Tuning the volume per atom of LaCo2B2 (I4/mmm) by strain along [001] under uniaxial stress

We looked for the strain along [001] under uniaxial stress at which the volume per atom of LaCo2B2 (I4/mmm) comes to 13.293 Å³, allowing a tolerance of 0.020 Å³. Each run used r2SCAN in VASP 6.6.1. Calculations are available only at the following settings: -1.5, 0, +1.5 and +3 %.

Starting from 0 %, the first result is 13.166 Å³. The value so far is too low. Since stretching a crystal usually gives it more volume, the next setting to try is +1.5 %, which gives 13.284 Å³. This is within the tolerance of the target, so the search stops here after two runs.